Target: an electron mean free path at 300 K of 32.7 nm for CuPt (R-3m), within 0.3 nm. Variable: pressure. Method: PBEsol in the unnamed code. Runs are available only at 0, 5, 10, 15 and 20 GPa.

The first run, at 5 GPa, gives 30.2 nm. Since the value is too low and a single run gives no direction, the next run is at 15 GPa. Result: 33.2 nm. The target lies between the results at 5 GPa and 15 GPa. Next run at 10 GPa, between the two: 31.8 nm. No setting meets the tolerance. The target 32.7 nm lies between the results of the neighbouring settings 10 GPa and 15 GPa, but neither is close enough. The closest is 15 GPa, at 33.2 nm. Linear interpolation between the two reaches the target at about 13.2 GPa.